This search looks for a crystal among 10 crystals of space group R3 whose minimum direct gap comes to 2.224 eV, to within 0.090 eV. Each is calculated in turn with PBEsol in SIESTA. Before this step, each structure was relaxed with r2SCAN.

Known mean atomic mass for each candidate:

```
candidate   mean atomic mass (u)
AlIn3O6                    46.74
Li2TaBiO6                  49.98
GaIn3O6                    51.02
Zn2GeSnO6                  41.81
Lu3GaO6                    69.06
Sc3GaO6                    30.06
Sc2GaInSe6                 74.83
YAlGaInO6                  39.64
Sc2GaInO6                  37.04
Zr3Ge3N8                   43.12
```

Among crystals of space group R3, earlier results link a higher mean atomic mass to a smaller minimum direct gap in most cases. The search uses this to pick the next candidate.

Run 1, Li2TaBiO6: 1.750 eV. This lies below the target. A crystal with a lower mean atomic mass is tried next: Zr3Ge3N8, at 43.12 u. The result is 2.284 eV. This crystal is the one the search was looking for.